The share of Ge replaced by Sn at which SiGeP2 (single layer) attains a specified lattice parameter b

The lattice parameter b of SiGeP2 (single layer) is to be brought to 10.998 Å, within 0.007 Å, by adjusting the share of Ge replaced by Sn. All runs use PBEsol in the unnamed code. Only the settings 0, 33.3, 66.7, 83.3 and 100 % are accessible to the calculations.

Starting at 33.3 %, the value obtained is 10.715 Å. The first value lies below the target. To determine which way to proceed, a second calculation is made at 66.7 %, giving 10.950 Å.

The change was in the right direction but insufficient. Continuing to 100 % yields 11.017 Å. The straight line through the previous two results meets the target at about 91 %. Taking the nearest available setting, 83.3 %, the value obtained is 10.982 Å. The search ends without a suitable setting. Settings 83.3 % and 100 % are adjacent and bracket the target of 10.998 Å, but both results fall outside the tolerance. Of the two, 83.3 % comes closest, at 10.982 Å. A straight line between them would meet the target near 91 %.